**The strain along [100] under uniaxial stress that brings FeNiPt2 (P4/mmm) to the wanted uniaxial stress**

For FeNiPt2 (P4/mmm), I look for the strain along [100] under uniaxial stress at which the uniaxial stress comes to -2.0 GPa, within 0.2 GPa, using PBEsol in VASP. The available runs cover -1, -0.5, +0.5 and +1 %, with nothing in between.

The first run, at +1 %, gives 2.1 GPa. So far the value comes out too high. I choose -0.5 % next because more stretching needs more tensile stress, and it gives -1.0 GPa. From the last two runs, a linear estimate gives about -0.98 %. The nearest available setting is -1 %, and there I get -2.1 GPa. That settles it: -1 % gives -2.1 GPa, within range of -2.0 GPa.